# Determination of the biaxial strain in the (010) plane that gave VW3 (Cmmm) the wanted volume per atom

Calculations with r2SCAN in the unnamed plane-wave code were run to find the biaxial strain in the (010) plane that brought the volume per atom of VW3 (Cmmm) to 15.394 Å³ within 0.020 Å³. Runs were possible only at 0, +0.8, +1.6 and +2.4 %.

The search started at 0 %, which gave 15.265 Å³. It was known that stretching a crystal usually gives it more volume. As the current value was too low, the search moved to +1.6 %, which gave 15.520 Å³. A linear estimate from the last two results put the target at about +0.81 %. The run was made at +0.8 %, the closest setting, and gave 15.392 Å³. This satisfied the target value, 15.394 Å³, within the tolerance. The search was stopped after three runs.